Debye temperature among crystals with the antifluorite structure

Among 11 crystals with the antifluorite structure, find one with a Debye temperature of 206.26 K to within 10.00 K. Each candidate needs its own PET-OMat-S calculation in UPET 0.3.1.

Each candidate's volume per atom is already known from earlier work. Here they are.

| candidate | volume per atom (Å³) |
|---|---|
| Al2Ru | 16.782 |
| In2Au | 24.472 |
| Mg2Sn | 26.263 |
| In2Cu | 21.539 |
| Li2S | 15.411 |
| Cd2Pt | 22.519 |
| Pd2Si | 15.646 |
| Ir2P | 14.559 |
| Al2Co | 15.100 |
| Ga2Pt | 18.185 |
| Al2Pt | 17.629 |

We use a rule from earlier results for crystals with the antifluorite structure. A larger volume per atom usually comes with a lower Debye temperature. This guides the choice.

In2Au comes first. Its Debye temperature is 176.94 K. That is too low. So we pick a crystal with a smaller volume per atom: Cd2Pt, whose volume per atom is 22.519 Å³. It gives 125.61 K. Cd2Pt does not follow the rule of thumb. Its result is further from the target. Other things besides the volume per atom matter, so we press on. A smaller volume per atom should bring the value up. So we try In2Cu, at 21.539 Å³. The result is 204.83 K. This is the crystal we were looking for.